We look among 8 single layers for one with an effective hole mass of 0.46 mₑ, within 0.02 mₑ. Each candidate is calculated separately with LDA in FLEUR. Each crystal structure was first relaxed with PBE+D3(BJ), and the calculations started from these geometries.

From earlier calculations we have the following values of band gap for the candidates.

| candidate | band gap (eV) |
|---|---|
| CdI2 | 2.265 |
| MoS2 | 1.783 |
| WS2 | 1.912 |
| SnSe2 | 0.630 |
| MoSeS | 1.676 |
| MoSe2 | 1.557 |
| PbI2 | 2.435 |
| CdCl2 | 3.677 |

In earlier work on single layers, crystals with a larger band gap mostly had a larger effective hole mass. We rely on this trend, within single layers, to pick the next candidate.

Starting with CdCl2, we find an effective hole mass of 1.04 mₑ. That is too high, so the next candidate has a smaller band gap: WS2, with 1.912 eV. It gives 0.42 mₑ. A straight line through the last two results puts the target at a band gap of about 2.026 eV. Of the crystals left, CdI2 comes nearest (2.265 eV), and it gives 0.69 mₑ. The search ends here without a match. From the results so far and the rule we used to guide the search, the crystal we want should have a band gap between 1.912 eV and 2.265 eV, but none of the untried candidates falls in that range. The closest result was that of WS2, at 0.42 mₑ.